**Finding the biaxial strain in its plane at which FeBr2 (single layer) reaches a target mean nearest-neighbour distance**

Using VASP with r2SCAN, we search for the biaxial strain in its plane that gives FeBr2 (single layer) a mean nearest-neighbour distance of 2.642 Å, accepting any result within 0.001 Å of this value. The setup permits computations at 0, +1, +2 and +3 %, and no further settings are included in the series.

A first calculation at +2 % gives a value of 2.633 Å.

As the current result is too low and stretching a crystal usually moves its atoms apart, the search continues on the side this indicates, with +3 %. That run gives 2.643 Å.

With this value inside the tolerance, the search is complete after two runs.